The question addressed was at which biaxial strain in the (001) plane the density of HfO2 (Pnma) attains 11.603 g/cm³, within 0.030 g/cm³. It was answered by r2SCAN calculations performed with the unnamed code. No runs can be carried out except at -2.4, -1.2, 0, +1.2 and +2.4 %.

At 0 %, a value of 11.762 g/cm³ was obtained in the first run. So far the result is too high. It is known that stretching a crystal usually lowers its density. Accordingly, +1.2 % is chosen as the next setting, and 11.600 g/cm³ is obtained. The tolerance is met, and the search is concluded with two runs in total.